The elastic constant C11 of Ge2TeS (R3m) as a function of the biaxial strain in the (0001) plane

The task is to find the biaxial strain in the (0001) plane that brings the elastic constant C11 of Ge2TeS (R3m) to 75 GPa, within 1 GPa. Each run is a calculation with rev-vdW-DF2 in Quantum ESPRESSO. Calculations are available only at the following settings: -0.75, 0, +0.75 and +1.5 %.

We begin at 0 %. The result is 99 GPa.

The value is too high, but one run gives no direction. A further run at +0.75 % is needed. It yields 94 GPa.

The step was in the right direction but too small. The next setting is +1.5 %. There the value is 75 GPa.

The result is close enough to 75 GPa. The search is complete after three runs.